**A screen of crystals that contain indium by band gap**

To find a crystal with a band gap of 1.0 eV, within 0.1 eV, candidates from a set of 10 crystals that contain indium are calculated one by one. The calculations use MGGAC in VASP. The crystal structures had been relaxed with r2SCAN before these calculations were made.

The following table shows the mean atomic mass of all candidates, known in advance.

```
candidate,structure,mean atomic mass (u)
MgIn2O4,spinel,45.4
InAs,zinc blende,94.9
Al5InP6,P3m1,36.3
CuInS2,P-4m2,60.6
In2CdO4,spinel,58.0
Al5InAs6,P3m1,58.3
InP,zinc blende,72.9
Al2Ga2InP5,Imm2,46.3
Al5InN6,P3m1,27.8
InMoO4,Cmmm,45.8
```

Within crystals that contain indium, previous results show an opposite trend between the two properties: as the mean atomic mass increases, the band gap mostly decreases. The next candidate is chosen with this in mind. First, Al5InN6 is calculated. Its band gap is 2.0 eV. Too high, so the next choice is In2CdO4, whose mean atomic mass is higher (58.0 u). The result is 1.9 eV. To bring the result down, the search picks a crystal with a higher mean atomic mass: InP (72.9 u). It gives 1.8 eV. That is above the target. The next candidate therefore has a higher mean atomic mass: InAs, at 94.9 u, which gives 1.0 eV. With this result the search is complete. It took four runs in total.